# A survey of crystals of three elements for a chosen density

To find which of 10 crystals of three elements reaches a density of 7.50 g/cm³ within 0.10 g/cm³, the candidates are calculated one after another with Quantum ESPRESSO at the PBE level.

Listed below is the known mean atomic mass of each candidate crystal.

```
candidate  structure  mean atomic mass (u)
InPN2           P3m1                  43.5
MnCoSi          Pnma                  47.3
Al5CuW2       P4/mmm                  70.8
Zn3CuAg         P3m1                  73.5
K2PtH6         Fm-3m                  31.0
HfCo3B2       P6/mmm                  62.8
MgCoO3           R-3                  26.2
LiAlAg2      Heusler                  62.4
SrPbO3          Cmcm                  68.6
Mn2TeS          C2/m                  67.4
```

Among crystals of three elements, earlier results indicate that a higher mean atomic mass mostly goes together with a higher density, which served as a guide in selecting the next candidate.

The first candidate is K2PtH6, whose density comes out as 3.38 g/cm³. Too low a result leads next to SrPbO3, whose mean atomic mass of 68.6 u is higher, and the calculation gives 7.59 g/cm³. This value matches the target of 7.50 g/cm³ within the tolerance, so this crystal is the one sought.